We look for a crystal with a density of 4.55 g/cm³, within 0.10 g/cm³. There are 9 crystals of four elements to choose from. Each candidate is calculated on its own, with SevenNet-l3i5 in SevenNet 0.13.0.

Below is the mean atomic mass of each candidate. These values are already known.

```
candidate           mean atomic mass (u)
Sr2MgMoO6 (Fm-3m)                  39.15
Li2Zn2AgAu (P-6m2)                 74.91
Zr2TiWSi4 (Pm)                     65.81
TiMnCd2O6 (P4/mmm)                 42.36
Si3GeSnC3 (P3m1)                   38.95
NiRuSiGe (Pmn2_1)                  65.12
Zn3Cd2Te3Se2 (Cm)                  96.17
WMoSi2C4 (P3m1)                    48.00
BaCaAl7Ga (P2)                     43.60
```

We use a trend from earlier results. In crystals of four elements, a higher mean atomic mass usually comes with a higher density. The search begins with Zn3Cd2Te3Se2, which gives 5.40 g/cm³. The result is too high, so we go to a lower mean atomic mass. The next candidate is Li2Zn2AgAu (mean atomic mass 74.91 u). We get 7.69 g/cm³. Li2Zn2AgAu gives a result further from the target. This contradicts the rule of thumb. Other things besides the mean atomic mass matter. We keep searching. Since the value lies above the target, we turn to a crystal with a lower mean atomic mass, namely Si3GeSnC3 with 38.95 u, and obtain 4.53 g/cm³. This value is close enough to 4.55 g/cm³. We have found our crystal.